**A search over the biaxial strain in the (100) plane for a target density of SiGe5N8 (Pm)**

For SiGe5N8 (Pm), the density depends on the biaxial strain in the (100) plane. The aim is a density of 4.85 g/cm³, within 0.01 g/cm³. We calculate it with PBEsol in the unnamed code. Runs are possible at -2, -1, 0, +1 and +2 %, and at no other setting.

At +1 %, the starting point, the value is 4.90 g/cm³. The current value is too high. We recall that stretching a crystal usually lowers its density. This points to +2 % as the next setting, and the calculation gives 4.84 g/cm³. This lies within the tolerance of the target, so the search ends. By interpolation, the setting for exactly 4.85 g/cm³ is about +1.83 %.